### Setting the mean nearest-neighbour distance of BaSrTi2O6 (Fm-3m) by adjustment of strain along [111] under uniaxial stress

At which strain along [111] under uniaxial stress does the mean nearest-neighbour distance of BaSrTi2O6 (Fm-3m) come to 2.111 Å, within 0.001 Å? Calculations with PBEsol, performed in the unnamed code, are used to answer this. Only the following settings can be evaluated: -3, -1.5, 0, +1.5 and +3 %.

The starting point is 0 %. The result there is 2.129 Å. With the result too high, the next setting is chosen on the side indicated by physics: stretching a crystal usually moves its atoms apart. The run at -1.5 % returns 2.120 Å. A linear estimate from the last two runs places the target near -3.0 %. The run is therefore made at -3 %, the closest available setting, and gives 2.111 Å. This meets the tolerance, and the search is complete after three runs.

A summary of the runs, arranged in the order in which they were made, is given in the following table.

| strain (%) | mean nearest-neighbour distance (Å) |
|---|---|
| 0 | 2.129 |
| -1.5 | 2.120 |
| -3 | 2.111 |